**The mean nearest-neighbour distance of Hf5CuSn3 (P6_3/mcm) as the biaxial strain in the (0001) plane is varied**

At which biaxial strain in the (0001) plane does the mean nearest-neighbour distance of Hf5CuSn3 (P6_3/mcm) come to 2.813 Å, within 0.002 Å? We answered this with r2SCAN calculations in the unnamed plane-wave code. Only -1, 0, +1 and +2 % are available as settings for the runs.

We started at 0 %. This gives 2.802 Å. It is known that stretching a crystal usually moves its atoms apart. The result so far was too low, so the next setting was +2 %. This gave 2.824 Å. From a straight line through the last two results, the target lies at about +1.0 %. At +1 %, the closest setting, the value is 2.814 Å. The result is close enough to 2.813 Å, so no further runs were needed.